Which of 12 crystals of space group Pm-3m has a Debye temperature within 20.0 K of 752.3 K? Candidates are calculated one by one with PBEsol in VASP.

Earlier calculations provide the volume per atom of all candidates. They are collected in the table below.

| candidate | volume per atom (Å³) |
|---|---|
| ZrHf3C4 | 12.34 |
| Ba4Te3S | 39.60 |
| K3AgBr4 | 31.34 |
| Li4I3Br | 24.40 |
| Hf3TaC4 | 11.84 |
| Lu3PbC | 21.01 |
| Ca4S3O | 20.57 |
| Ca4SO3 | 16.19 |
| CaCd3F8 | 13.16 |
| Cs3RbH4 | 29.74 |
| Ti3GaN4 | 9.45 |
| Sn3PbF8 | 16.43 |

The candidates are crystals of space group Pm-3m. For such crystals of space group Pm-3m, earlier results link a larger volume per atom with a lower Debye temperature in most cases. The choice relies on this link.

The first calculation, for Li4I3Br, yields a Debye temperature of 219.7 K. The value falls short of the target, so the search moves to a smaller volume per atom. Ti3GaN4, at 9.45 Å³, gives 761.1 K. With this result the target of 752.3 K is met, and the search stops after two runs.